At what biaxial strain in the (0001) plane does the band gap of PtS2 (CdI2 type) reach 0.84 eV, within 0.03 eV? To be settled by r2SCAN calculations in Quantum ESPRESSO. Before these runs the structures were relaxed with a different method, rev-vdW-DF2. Possible settings for the runs: -3.6, -2.4, -1.2 and 0 % only.

First run at 0 %: 0.41 eV. A value below the target at the end of the range leaves only one direction open. The run with −1.2 % comes next and gives 0.61 eV.

A straight line through the last two runs reaches the target at about −2.6 %. Nearest available setting is −2.4 %, which gives 0.83 eV. This is close enough to 0.84 eV, so the search ends here, after three runs.